At which pressure does the density of Ga2Cd3Pt3 (Pmm2) reach 13.3 g/cm³, within 0.1 g/cm³? Calculations with PET-MAD-S 1.6 in UPET answer this. For this question the available settings are 0, 4, 8 and 16 GPa, and the answer must be drawn from among them.

The search starts at 8 GPa, where the calculation gives 13.8 g/cm³. The value so far is too high. Since pressure raises the density, the next setting lies on the side that corrects this, and it is 0 GPa. It gives 12.5 g/cm³.

The last two runs, joined by a straight line, point to roughly 4.9 GPa. At 4 GPa, the nearest available setting, the result is 13.3 g/cm³. The result meets the target of 13.3 g/cm³ within the tolerance, which ends the search after three runs.